**The lattice parameter a of crystals with the Heusler structure: a screening**

This search goes through 10 crystals with the Heusler structure to find a lattice parameter a of 6.622 Å, within 0.030 Å. We calculate the lattice parameter a with PBE in VASP for one crystal at a time. For every candidate, we already know the mean atomic mass, listed here:

| candidate | mean atomic mass (u) |
|---|---|
| GaNi2Ru | 72 |
| Ag2AuSn | 133 |
| LiNdHg2 | 138 |
| Mg2AgAu | 88 |
| CuAg2Sn | 99 |
| CoRu2Sn | 95 |
| NiCu2Sn | 76 |
| MnCo2Sb | 74 |
| TiAl2Ag | 52 |
| NbWMo2 | 117 |

To choose among the candidates, the search uses what earlier results show for crystals with the Heusler structure, namely that a higher mean atomic mass mostly comes with a larger lattice parameter a. For Ag2AuSn, the first candidate, the calculated lattice parameter a is 6.800 Å. This is too high, so the next candidate has a lower mean atomic mass: CuAg2Sn, with 99 u. It gives 6.617 Å. That matches the target of 6.622 Å, and the search stops after two runs.